Search over strain along [010] under uniaxial stress for a target density in SiO2 (C222_1)

For SiO2 (C222_1), we look for the strain along [010] under uniaxial stress that gives a density of 2.14 g/cm³ within 0.01 g/cm³, using PBEsol calculations in Quantum ESPRESSO. We restrict the calculations to the settings 0, +1.5, +3 and +4.5 %, since the setup admits no others.

We begin with a run at 0 %. It gives 2.18 g/cm³.

The current value is too high. Since stretching a crystal usually lowers its density, the search moves to +3 %, which gives 2.11 g/cm³.

The last two runs define a line that meets the target at roughly +1.7 %. We take the nearest setting, +1.5 %, and get 2.15 g/cm³.

The result meets the target of 2.14 g/cm³ within the tolerance, so the search stops here.